We want to find the biaxial strain in the (001) plane at which ZrHf2TaO8 (Pmm2) has an in-plane stress of -5.696 GPa, within 0.600 GPa. To find it, we use calculations with MACE-MPA-0, carried out in MACE 0.3.16. Calculations are available only at the following settings: -1, -0.5, +0.5 and +1 %.

The first run, at -0.5 %, gives -2.882 GPa.

The value so far is too high. Since more stretching needs more tensile stress, the next setting should lie on the side this indicates, so we try -1 %. It gives -5.814 GPa.

The result lies within the tolerance, so no further runs are needed.

If we interpolate between the runs, exactly -5.696 GPa corresponds to about -0.980 %.